The target is a density of 3.13 g/cm³ within 0.30 g/cm³. Candidates are 14 crystals of space group R3m, calculated successively with PET-OMAD-S in UPET.

Already known for all candidates is the mean atomic mass, shown below.

```
candidate,mean atomic mass (u)
K4ZnSbAs,60
NbVCO,43
PtGe4Te2Se3,98
AlBSbAs,59
In3Au2Sn,143
SrCaTeS,72
AlIn4Sb3As2,100
GePb3Te4,151
PdPtTe2,139
Mg2AsI,63
K4CdAsP,54
Y2Sc2GaN5,41
LaTlAsCl,113
MgZn7O8,38
```

The choice is guided by earlier results for crystals of space group R3m: those with a higher mean atomic mass mostly have a higher density.

We start with GePb3Te4, whose density comes out as 7.70 g/cm³. Since the value lies above the target, we turn to SrCaTeS, whose mean atomic mass is lower at 72 u. It gives 4.16 g/cm³. A straight line through the last two results puts the target at a mean atomic mass of about 49 u. Of the remaining candidates, K4CdAsP (54 u) comes nearest and gives 2.46 g/cm³. The linear estimate is a mean atomic mass of about 61 u. K4ZnSbAs, whose mean atomic mass is 60 u, comes nearest and gives 2.58 g/cm³. The value is too low. Mg2AsI, with a higher mean atomic mass (63 u), gives 3.34 g/cm³. Mg2AsI meets the target with 3.34 g/cm³, after five runs.